# Determination of the biaxial strain in the (001) plane at which Sr2ZrSnO6 (I4/m) attains a specified band gap

The question considered is which biaxial strain in the (001) plane brings the band gap of Sr2ZrSnO6 (I4/m) to 4.11 eV, with a tolerance of 0.01 eV. It is answered by PBEsol calculations in GPAW. Calculations are available only at the following settings: 0, +0.75, +1.5 and +2.25 %.

At 0 %, the initial calculation yields 4.17 eV.

A value that is too high at the outermost setting leaves only one direction open. This was the outcome of the first run, and the search continued with +0.75 %, which gave 4.10 eV.

This is within the tolerance, and the search ends here.